Which of 12 crystals of two elements has a Young's modulus of 322.54 GPa, within 8.00 GPa? The Young's modulus is calculated with PET-MAD-S 1.6 in UPET 0.3.1, one candidate at a time.

The following values of mean nearest-neighbour distance come from earlier calculations on the candidates.

| candidate | structure | mean nearest-neighbour distance (Å) |
|---|---|---|
| Al5Pt | I4/mcm | 2.591 |
| WAs2 | Pa-3 | 2.549 |
| NbAs2 | C2/m | 2.610 |
| MgSc | CsCl type | 3.119 |
| ZnCu6 | R-3m | 2.534 |
| NbPd | P4/nmm | 2.714 |
| Ta2C | CdI2 type | 2.193 |
| Ta4Cu3 | P6/mmm | 2.570 |
| Zr3C2 | P-3m1 | 2.294 |
| PdPt4 | C2/m | 2.758 |
| Ag2Pt3 | C2/m | 2.757 |
| TaP | WC type | 2.529 |

In earlier results for crystals of two elements, those whose mean nearest-neighbour distance is larger mostly have a lower Young's modulus. The selection follows this rule, restricted to crystals of two elements.

A first calculation for Ag2Pt3 yields 111.11 GPa. The result falls short of the target. Next is Ta2C, whose mean nearest-neighbour distance is smaller at 2.193 Å, and it gives 319.02 GPa. The search stops here, since this crystal meets the target. Total: two runs.